For Ta2PdSe3S3 (single layer), the share of S replaced by Te is varied until the formation energy equals -0.6440 eV/atom within 0.0200 eV/atom. Each run is a PBE calculation in SIESTA 5.4.2. The accessible settings are limited to 0, 33.3, 66.7 and 100 %.

Starting at 66.7 %, the calculation gives -0.5554 eV/atom. The value is too high, and the direction of change is not yet known. A second run at 0 % gives -0.7562 eV/atom. From a straight line through the two latest results, the target falls at roughly 37 %. The closest available setting is 33.3 %. It yields -0.6549 eV/atom. The target of -0.6440 eV/atom is met within tolerance, and the search stops here.